The aim is to find the thickness of a film with (100) faces at which NiRu (C2/m) has a density of states near the Fermi level of 1.386 states/eV per atom, to within 0.030 states/eV per atom. Each trial setting is calculated with PBE using SIESTA 5.4.2. Before these calculations, all structures were relaxed with a different method, LDA. Runs are available at 4.2, 8.3, 12.5 and 16.7 Å and at no other settings.

A first calculation at 16.7 Å returns 1.249 states/eV per atom.

With the starting setting at the edge of what is available and its result below the target, the search can only proceed in one direction. It moves to 8.3 Å, where the calculation returns 1.386 states/eV per atom. This is within the tolerance, so the search is complete.